The task: among 9 crystals with the zinc-blende structure, find one with an effective electron mass of 0.40 mₑ, within 0.01 mₑ. Each candidate is calculated in turn with mBJ in VASP 6.6.1. Structure relaxation was done separately, with PBEsol.

Below is the minimum direct gap of each candidate, taken from earlier calculations.

```
candidate  minimum direct gap (eV)
ZnTe                           2.6
SiGe                           2.4
InP                            1.6
AlSb                           2.2
MgSe                           4.0
ZnSe                           2.9
SiC                            5.5
BN                            10.3
BeTe                           4.2
```

Earlier results for crystals with the zinc-blende structure show a trend. Those with a larger minimum direct gap mostly have a larger effective electron mass. This guides the choice.

1. The first candidate is InP. Its effective electron mass comes out at 0.12 mₑ.
2. This falls short. A larger minimum direct gap should help, so BN is tried. Its minimum direct gap is 10.3 eV, its result 0.40 mₑ.

It meets the tolerance. This crystal is the answer, found after two runs.